For GaIn3Cd2O8 (R-3m), the biaxial strain in the (0001) plane is varied until the mean nearest-neighbour distance reaches 2.134 Å within 0.001 Å. All runs use PBE in Quantum ESPRESSO. The workflow accepts -1.6, -0.8, 0, +0.8 and +1.6 % as settings and no others.

The first run, at 0 %, gives 2.124 Å. The current value is too low. Since stretching a crystal usually moves its atoms apart, the next run uses +1.6 %, which gives 2.135 Å. With this result inside the tolerance, the workflow finishes after two runs.